We searched for the pressure at which CdCu2SiTe4 (I-42m) had a lattice parameter a of 6.026 Å, allowing a deviation of 0.010 Å. All runs used PBEsol in VASP 6.6.1. We restricted ourselves to 0, 2, 4 and 8 GPa, because no calculations could be carried out at any other setting.

We began with a run at 0 GPa, which gave 6.096 Å.

At this point the value was too high. We knew that pressure usually shortens the lattice parameters, so we chose 4 GPa as the next setting, on the side that this pointed to. It gave 5.980 Å.

From the last two points, a straight line gave about 2.4 GPa for the target. The nearest available setting was 2 GPa. It gave 6.033 Å.

That result fell within the tolerance of the target, and we ended the search after three runs.